The task is to pick out, from 9 crystals of three elements, a crystal whose band gap is 1.577 eV within 0.100 eV. Candidates are run one after another with PBEsol+D3(BJ) in VASP. Before these runs the structures were relaxed with a different method, r2SCAN.

Each candidate's mean atomic mass, known beforehand, is listed below.

```
candidate  structure  mean atomic mass (u)
SrAl2Se4        Cccm                  65.4
CaZn3O4         Amm2                  37.5
SrCu2Sb2      P4/nmm                  91.6
CaMgO2          Pmmn                  24.1
SrGa2Se4        Cccm                  77.6
AlGaS3          C2/m                  38.6
Ag2Au6Sn        Imm2                 168.5
SrIn2Se4        Cccm                  90.4
La2GaIn       P4/mmm                 115.6
```

Guide for the search: among crystals of three elements, the mean atomic mass and the band gap have mostly moved in opposite directions in earlier results, a higher mean atomic mass going with a smaller band gap. First candidate: SrAl2Se4, band gap 2.929 eV. Too high, so next a crystal with a higher mean atomic mass: La2GaIn (mean atomic mass 115.6 u), which gives 0.000 eV. The last two results, joined by a straight line, meet the target at a mean atomic mass of about 88.6 u. Of the remaining crystals, SrIn2Se4 (90.4 u) is closest. It gives 1.633 eV. Match found: this is the crystal that was looked for. Search closed.